With LDA in VASP 6.6.1, 8 films that contain silicon are calculated one at a time until an ionisation energy within 0.100 eV of 5.160 eV is found. The crystal structures had been relaxed beforehand with r2SCAN.

For each candidate, the band gap is already available from previous calculations, as follows.

```
candidate,crystal structure,film,band gap (eV)
SiGe2(101),I4_1/amd,"11.6 Å, H-capped",0.892
SiC(11-20),wurtzite,"9.2 Å, H-capped",2.696
SiGe3(11-20),R3m,"9.9 Å, H-capped",0.831
SiO2(100),rutile,8.4 Å,4.710
TiSiC2(11-20),P3m1,9.7 Å,0.890
Si3Ge4C(11-20),P3m1,3.7 Å,0.695
SrGaSiH(11-20),P3m1,4.2 Å,0.629
ThSiO4(110),I4_1/amd,10.1 Å,4.121
```

Within films that contain silicon, the band gap and the ionisation energy have so far tended to rise together, those with a larger band gap mostly having a higher ionisation energy. This informs the selection.

1. Candidate 1: SiGe2(101). Result: 4.507 eV.
2. Below target. Next: SiC(11-20), larger band gap (2.696 eV). Result: 5.201 eV.

The result matches the target of 5.160 eV, so this crystal is the one looked for, found after two runs.